This section describes a search: at which share of Sb replaced by P does the lattice parameter a of AlBSb2 (P-4m2) come to 3.85 Å, within 0.03 Å? The calculations were done with PBEsol, using VASP. For this question the available settings are 0, 25, 50, 75 and 100 %. Intermediate values cannot be run.

The search begins at 50 %, with a result of 3.72 Å.

Since the result is too low and the direction is not yet known, a second run follows at 25 %, giving 3.85 Å. That is close enough to the target of 3.85 Å, and the search stops after two runs.